### Searching crystals of space group Fmm2 that contain palladium for a target formation energy

We sought, among 11 crystals of space group Fmm2 that contain palladium, one with a formation energy of −0.490 eV/atom, within 0.020 eV/atom. The formation energy was calculated for one candidate at a time, using PET-OMat-S in UPET.

Below, the candidates are listed together with their mean nearest-neighbour distance, taken from earlier calculations.

\begin{tabular}{lr}
\hline
candidate & mean nearest-neighbour distance (Å) \\
\hline
Al3CdPd2 & 2.6303 \\
FeCoPd2B2 & 2.2456 \\
VPdPt & 2.6913 \\
Fe3PdB2 & 2.2081 \\
Fe2NiPdB2 & 2.1881 \\
Al3InPd2 & 2.6505 \\
Al3GaPd2 & 2.6152 \\
MnFe4Ni8PdPt2 & 2.5151 \\
Co3PdB2 & 2.1618 \\
Li2Cd2Pd3Pt9 & 2.7424 \\
CoNi12PdPt2 & 2.4947 \\
\hline
\end{tabular}

Earlier results for crystals of space group Fmm2 that contain palladium show that those with a larger mean nearest-neighbour distance mostly have a lower formation energy, and this trend guided the choice of candidates.

The first candidate, Fe2NiPdB2, gives a formation energy of −0.124 eV/atom. Next, Al3GaPd2 was chosen for its larger mean nearest-neighbour distance of 2.6152 Å, since the previous value was too high. It yields −0.495 eV/atom. With this result within the tolerance, the crystal meets the target of −0.490 eV/atom, and no further candidates were examined.